The biaxial strain in the (100) plane giving a volume per atom of 19.21 Å³ ± 0.04 Å³ for FeCu2SnS4 (Fmm2) is sought. Runs are made with LDA in VASP. The available settings are limited to 0, +1.5, +3 and +4.5 %.

Starting at 0 %, a value of 18.40 Å³ is found.

Result so far: too low. It is known that stretching a crystal usually gives it more volume. Accordingly, +1.5 % was run next and gave 18.68 Å³.

The last two runs, joined by a straight line, put the target near +4.3 %. At +4.5 %, the nearest available setting, 19.18 Å³ is obtained.

The result lies within the tolerance of the target, so the search was ended after three runs.